A crystal with a density of 10.5 g/cm³, within a tolerance of 0.3 g/cm³, is sought among 14 crystals of two elements. Calculations are performed one crystal at a time, with HSE06 in the unnamed code.

For guidance, the mean atomic mass of every candidate, known in advance, is tabulated below.

| candidate | structure | mean atomic mass (u) |
|---|---|---|
| PdSn2 | fluorite | 114.61 |
| ZrO2 | P4_2/nmc | 41.07 |
| PtAs | NiAs type | 135.00 |
| Ta2O5 | Pbam | 63.13 |
| TiAl2 | Cmcm | 33.94 |
| SnPb3 | I-42d | 185.08 |
| SnO2 | fluorite | 50.24 |
| HfN | rock salt | 96.25 |
| HfO2 | P4_2/nmc | 70.16 |
| FePd3 | P4/mmm | 93.78 |
| InPd5 | P-62m | 107.82 |
| PbTe | rock salt | 167.40 |
| Al2Co | antifluorite | 37.63 |
| AlAs | NiAs type | 50.95 |

In earlier results for crystals of two elements, the mean atomic mass and the density mostly rise together: a higher mean atomic mass goes with a higher density. This trend is used in selecting the next candidate.

SnO2 was calculated first and yielded 7.8 g/cm³. Being below the target, the result points to a higher mean atomic mass. For FePd3 (mean atomic mass 93.78 u), the calculation gave 10.7 g/cm³. This crystal reproduces 10.5 g/cm³ within the tolerance and is therefore the one that was looked for.